Sought is the crystal among 12 crystals of three elements with a minimum direct gap of 4.955 eV, within 0.200 eV. The minimum direct gap is calculated one candidate at a time with TASK in GPAW 26.7.0. The crystal structures were relaxed with PBEsol before these calculations. The following table gives the mean atomic mass of each candidate, known in advance.

```
candidate,structure,mean atomic mass (u)
GePb2S3,P-3m1,97.2
InAgSe2,I-42d,95.2
Pb3Se2S,P-3m1,135.3
AlInO3,R3c,38.0
Cd2TeSe,P3m1,107.8
AlGa5Sb6,P3m1,92.2
NaMnAs,P4/nmm,50.9
LiTaO3,R3c,47.2
Al7GaN8,P3m1,23.2
Zn2TeS,P-4m2,72.6
AlGa2N3,Cc,34.7
LiZnP,half-Heusler,34.4
```

The choice is guided by a trend seen in earlier results for crystals of three elements: as the mean atomic mass rises, the minimum direct gap mostly falls. A minimum direct gap of 4.011 eV is obtained for AlInO3, the first candidate. Too low. A lower mean atomic mass is chosen next, that of Al7GaN8 (23.2 u), which yields 5.002 eV. The crystal sought is thus identified after two runs.